Which of 12 crystals of space group Cmmm has a shear modulus of 162.6 GPa, within 4.0 GPa? The shear modulus is computed one candidate at a time with PBE in GPAW 26.7.0.

Previous calculations provide the volume per atom for each candidate, listed below.

```
candidate  volume per atom (Å³)
TiSiO4                      9.4
HfSiO4                     10.5
SiGeO4                      8.9
VWSi2Ge2                   14.2
MnSnO4                     11.1
TaVAl6                     15.5
Cs4HI2F                    43.9
TiSnO4                     11.6
Sc2AlInN4                  11.1
TiGeO4                     10.3
MgZnF4                     11.8
MgMnF4                     12.6
```

Earlier results for crystals of space group Cmmm show that a larger volume per atom mostly goes with a lower shear modulus, which guides the choice here. TiSiO4 goes first and gives a shear modulus of 143.0 GPa. Too low. A smaller volume per atom should help, so the next candidate is SiGeO4, with a volume per atom of 8.9 Å³. It gives 160.2 GPa. That is the one, so no further candidates need to be checked.